Among 10 crystals of three elements, which has a transverse speed of sound of 3.475 km/s, within 0.080 km/s? We calculate the transverse speed of sound for one candidate after another with MACE-MPA-0 in MACE 0.3.16.

Each candidate's mean atomic mass, known in advance, is given below.

<table>
<tr><th>candidate</th><th>mean atomic mass (u)</th></tr>
<tr><td>Nb2CoSi2 (Immm)</td><td>60.18</td></tr>
<tr><td>La3YN (Pm-3m)</td><td>103.93</td></tr>
<tr><td>TaNbN2 (Pc)</td><td>75.47</td></tr>
<tr><td>CoNi2Pt (Pmmm)</td><td>92.85</td></tr>
<tr><td>Sc3GaN (Pm-3m)</td><td>43.72</td></tr>
<tr><td>Nb4WSi (P4/mcc)</td><td>97.26</td></tr>
<tr><td>TiTaB2 (R-3m)</td><td>62.61</td></tr>
<tr><td>Al3InSb4 (Pmm2)</td><td>85.35</td></tr>
<tr><td>Ti3MoSi2 (Fmm2)</td><td>49.29</td></tr>
<tr><td>Ta5WN3 (Cm)</td><td>125.62</td></tr>
</table>

Earlier results for crystals of three elements show that those with a higher mean atomic mass mostly have a lower transverse speed of sound. This guides the choice of the next candidate.

We begin with La3YN and obtain 2.156 km/s.

The result falls short of the target. We therefore choose Nb2CoSi2, whose mean atomic mass is lower (60.18 u), and obtain 4.298 km/s.

A linear estimate based on the last two runs points to a mean atomic mass of about 76.99 u. TaNbN2, at 75.47 u, is the nearest remaining choice and gives 3.645 km/s.

The line through the two most recent results reaches the target near a mean atomic mass of 79.45 u. We take Al3InSb4 (85.35 u) and obtain 2.228 km/s.

The search for a crystal with 3.475 km/s ends without a match. The rule and the results so far place the required mean atomic mass between 75.47 u and 85.35 u. No untried candidate has mean atomic mass in this range. The closest of the computed values was that of TaNbN2, namely 3.645 km/s.